Screening single layers for a wanted effective hole mass

Goal: find, among 10 single layers, a crystal whose effective hole mass is 0.475 mₑ give or take 0.010 mₑ. Method: r2SCAN, code: VASP, one crystal per run. The crystal structures were relaxed beforehand with PBE+D3(BJ), not with the method used for these values.

The following table collects the minimum direct gap of the candidates from earlier calculations.

| candidate | minimum direct gap (eV) |
|---|---|
| HfSn2S6 | 1.895 |
| GaB3AsN3 | 1.012 |
| WSeS | 1.942 |
| ZrSe2 | 1.402 |
| TeO2 | 2.950 |
| Bi2Sb4Te6Se3 | 1.209 |
| WMoSe4 | 1.648 |
| Hf3Se2S4 | 1.328 |
| SiPbCS | 0.800 |
| MoS2 | 1.901 |

Earlier results tell us that for single layers, the effective hole mass is mostly larger when the minimum direct gap is larger. That guides the choice here. We start with ZrSe2, which gives 0.193 mₑ. Too low. The next candidate is WSeS, with a larger minimum direct gap of 1.942 eV, and it gives 0.471 mₑ. This is within the tolerance, so the search ends with this crystal after two runs.